## The minimum direct gap of crystals that contain aluminium: looking for a target value

Which of 14 crystals that contain aluminium has a minimum direct gap of 2.42 eV, within 0.10 eV? To find out, the minimum direct gap was calculated for one candidate after another with RPBE in GPAW 26.7.0. Prior to the calculations reported here, each structure was relaxed with PBEsol. Below is a table of the candidates with their mean atomic mass, which is already known.

| candidate | mean atomic mass (u) |
|---|---|
| AlAs (wurtzite) | 51 |
| Al3Ga2P5 (Imm2) | 38 |
| LiAlO2 (R-3m) | 16 |
| Al5As2P3 (Imm2) | 38 |
| Al3SbP2 (I-4m2) | 44 |
| Al2In2SbP3 (Amm2) | 62 |
| AlIn2P3 (Imm2) | 58 |
| AlGaIn2O6 (R3) | 42 |
| SrZrAl2O6 (P4/mmm) | 33 |
| AlFe2BiO6 (R3) | 44 |
| AlN (wurtzite) | 20 |
| AlBP2 (R3m) | 25 |
| Al5GaAg6O12 (P-31m) | 43 |
| AlGaIn2S6 (Cm) | 52 |

The choice of candidates was guided by earlier results for crystals that contain aluminium, in which a higher mean atomic mass is mostly accompanied by a smaller minimum direct gap.

I began with Al3SbP2, which gives 1.27 eV. The value is below the target, so the next candidate has a lower mean atomic mass. This is SrZrAl2O6 (33 u), which gives 2.39 eV. As this falls within the tolerance, this crystal is the one sought, and no further crystals were examined.